### Step by step: setting the volume per atom of Cs2AgSbCl6 (Fm-3m) with the biaxial strain in the (111) plane

At which biaxial strain in the (111) plane does the volume per atom of Cs2AgSbCl6 (Fm-3m) reach 31.0 Å³? We allow a tolerance of 0.1 Å³ and find the answer with r2SCAN calculations in GPAW 26.7.0. Only the following settings are open to us for calculations: 0, +1.2, +2.4 and +3.6 %. Any answer must come from one of these.

We begin at +3.6 %. This first run gives 31.7 Å³. Let us use what we know from physics. The current value is too high, and stretching a crystal usually gives it more volume. That points us toward +1.2 %, and the calculation gives 31.0 Å³. This is close enough to the target of 31.0 Å³, so the search ends after two runs.